# Finding the biaxial strain in the (0001) plane that gives YScO3 (P6_3/mmc) a chosen minimum direct gap

The biaxial strain in the (0001) plane is varied until the minimum direct gap of YScO3 (P6_3/mmc), calculated with LAK in VASP 6.6.1, lies within 0.004 eV of 3.679 eV. Calculations are available only at -1.5, 0, +1.5 and +3 %.

At 0 %, the first run gives 3.737 eV. This is too high, and one run does not show which way to go, so a second run follows at +3 %. It gives 3.681 eV. That lies close enough to the target of 3.679 eV, and the search stops here.